Using LDA in CP2K, calculate the ionisation energy of 8 films with (11-20) faces one by one until one comes to 6.8 eV within 0.1 eV. Geometries: taken from a prior relaxation with PBE.

Band gap for each candidate, from earlier calculations:

```
candidate          crystal structure   film  band gap (eV)
In5Sb2As2P(11-20)                R3m  8.9 Å          0.714
In2CS(11-20)                     R3m  7.7 Å          0.482
ScAlO3(11-20)                    R3c  5.1 Å          3.731
Sc3AlN4(11-20)                  R-3m  7.8 Å          0.154
Zn5Te2Se2S(11-20)                R3m  6.2 Å          1.774
CdGeN2(11-20)                    R3m  5.0 Å          0.285
InAlSb2(11-20)                  P3m1  6.8 Å          0.517
MgZnCdO3(11-20)                 P3m1  6.3 Å          0.882
```

For films with (11-20) faces, a larger band gap has mostly gone with a higher ionisation energy in earlier results. This guides the choice here. First candidate: Sc3AlN4(11-20), ionisation energy 3.7 eV. Since the last result is too low, tried ScAlO3(11-20) (a larger band gap, 3.731 eV) and got 6.8 eV. This is the crystal sought (target 6.8 eV). Search stopped after two runs.